For PbS (rock salt), the share of S replaced by Te is varied until the volume per atom reaches 36.166 Å³, within 0.400 Å³. Each value comes from rev-vdW-DF2 in CP2K. Runs are only possible at the settings 0, 25, 50, 75 and 100 %.

The first run, at 25 %, gives 30.063 Å³. Too low, but one run alone gives no direction. A second run at 50 % gives 32.190 Å³. A straight line through the two latest runs hits the target near 97 %, so the next run is at 100 %. It gives 35.968 Å³. The result lies within the tolerance, and the search ends after three runs.